Reaching a target volume per atom in TaNb2Ru2W (P4mm) through the biaxial strain in the (110) plane

The task is to find the biaxial strain in the (110) plane that gives TaNb2Ru2W (P4mm) a volume per atom of 15.946 Å³ within 0.020 Å³. Each run is a PBEsol calculation in VASP 6.6.1. The set of possible settings is fixed: -0.75, 0, +0.75 and +1.5 %.

The first run, at 0 %, gives 15.834 Å³. So far the value is too low. The next setting follows from the fact that stretching a crystal usually gives it more volume, which points to +0.75 %. Its result is 15.945 Å³. With this result inside the tolerance, the search is complete after two runs.